Finding a target shear modulus among crystals that contain arsenic

The question is which of 12 crystals that contain arsenic has a shear modulus of 36.1 GPa, within 1.0 GPa. The shear modulus is calculated for one candidate at a time with PET-OMat-S in UPET. From earlier calculations, the following values of mean nearest-neighbour distance are available for the candidates:

| candidate | mean nearest-neighbour distance (Å) |
|---|---|
| SrNiAgAs2 (I-4m2) | 2.71 |
| Al2In2AsP3 (Pmm2) | 2.45 |
| Mg3Cu3As4 (P-43m) | 2.52 |
| Al3Ga2Sb3As2 (R3m) | 2.58 |
| TiInAs2 (P3m1) | 2.56 |
| Al4SbAsP2 (Pmm2) | 2.45 |
| Mn3Co3AsP2 (P-62m) | 2.30 |
| Al3BiAs2 (I-4m2) | 2.55 |
| AlBSbAs (Pc) | 2.27 |
| LiMnAs (P4/nmm) | 2.51 |
| AlInTlAs3 (Cm) | 2.56 |
| AlBAsN (Pmm2) | 1.82 |

Among crystals that contain arsenic, a larger mean nearest-neighbour distance has mostly been found together with a lower shear modulus in earlier results. The choice of the next candidate was guided by this.

1. A first calculation for AlBSbAs yields 44.3 GPa.
2. Too high a value is found, so the search moves to a larger mean nearest-neighbour distance. For Al4SbAsP2, with 2.45 Å, 38.6 GPa is obtained.
3. Fitting a straight line to the last two results gives a mean nearest-neighbour distance of about 2.53 Å. So Mg3Cu3As4 is next, at 2.52 Å. Its result is 16.9 GPa.
4. Too low a value is found, so the search moves to a smaller mean nearest-neighbour distance. For LiMnAs, with 2.51 Å, 35.6 GPa is obtained.

With this, the sought crystal is found, and no further candidates were calculated.